**A crystal with a set substitution energy among arsenic-doped crystals**

Which of 14 arsenic-doped crystals has a substitution energy of 0.481 eV, within 0.060 eV? The substitution energy is calculated for one candidate at a time, with rev-vdW-DF2 in VASP.

Table of changes in volume per atom, one per candidate, from earlier calculations:

```
candidate   crystal structure                      defect  change in volume (%)
PtSnSe4                  P2/m  As-doped, cell of 24 atoms                 -2.46
NbWTe3S                  P3m1  As-doped, cell of 24 atoms                 -1.75
WTeS                    P-6m2  As-doped, cell of 24 atoms                 -0.22
WMo3Te5Se3               P3m1  As-doped, cell of 36 atoms                 -1.30
NbSe2                   P-6m2  As-doped, cell of 36 atoms                 -0.31
NbMo3Se8                P-6m2  As-doped, cell of 36 atoms                 -0.74
Sn2SeS3                  P3m1  As-doped, cell of 36 atoms                 -0.40
Mo2Se3S                  P3m1  As-doped, cell of 24 atoms                 -0.91
ZrHf3Se8                 P2/m  As-doped, cell of 24 atoms                 -1.39
Si2Ge5Sn                 P3m1  As-doped, cell of 32 atoms                 -0.97
Mo4Te5S3                   Pm  As-doped, cell of 24 atoms                 -0.37
TiSe2               CdI2 type  As-doped, cell of 27 atoms                 -0.82
TaWS4                   P-6m2  As-doped, cell of 24 atoms                  0.71
TaMoSe3S                 P3m1  As-doped, cell of 24 atoms                  0.10
```

Guide for this search: among arsenic-doped crystals, those with a larger change in volume per atom mostly have a higher substitution energy. This comes from earlier results.

1. The first candidate is As-doped Mo4Te5S3. Its substitution energy comes out as 1.778 eV.
2. That is too high. Next comes a crystal with a smaller change in volume per atom: As-doped NbWTe3S, at -1.75 %. It gives 0.513 eV.

This is the crystal that was looked for. The search ends here.